The task is to find, among 10 crystals that contain carbon, a crystal with an estimated Vickers hardness of 21.5 GPa, within 0.7 GPa. We calculate the estimated Vickers hardness for one candidate after another, with PBE in the unnamed code. Earlier calculations provide the bulk modulus of every candidate, which we collect here.

```
candidate	bulk modulus (GPa)
Si4SnC5 (I-4m2)	191.8
Si6Ge2SnC3 (Cm)	100.6
Ge7C (P-43m)	71.8
SiSn3C4 (P-43m)	142.8
Si5GeC4 (I-4)	167.2
Si7SnC8 (Pm)	198.3
Ge3C5 (P-43m)	205.7
SiGe3Sn3C (R3m)	60.5
Si5C (C2/m)	109.1
Si14Ge4SnC (P1)	83.6
```

For crystals that contain carbon, earlier results suggest a simple trend: the bulk modulus and the estimated Vickers hardness tend to rise together, so a higher bulk modulus mostly means a higher estimated Vickers hardness. We let this trend guide the search. The calculation for Si6Ge2SnC3 comes first and gives 10.9 GPa. This is too low, so we turn to a crystal with a higher bulk modulus: Si5GeC4, whose bulk modulus is 167.2 GPa. It gives 21.0 GPa. This is close enough to the target, so we have found the crystal in question.